**Reaching a target band gap in In2O3 (R-3c) through the biaxial strain in the (10-10) plane**

Runs with PBE in SIESTA 5.4.2 were used to locate the biaxial strain in the (10-10) plane at which the band gap of In2O3 (R-3c) equals 0.79 eV to within 0.01 eV. Runs are restricted to the following settings: -1, -0.5, 0, +0.5 and +1 %.

The first run is at 0 % and gives 0.86 eV. Too high, and one result says nothing about the direction. The next run, at -0.5 %, gives 0.89 eV. Linearly, the last two runs point to about +1.17 %. The nearest setting is +1 %, and the calculation there gives 0.79 eV. This is close enough to 0.79 eV, and the search ends after three runs.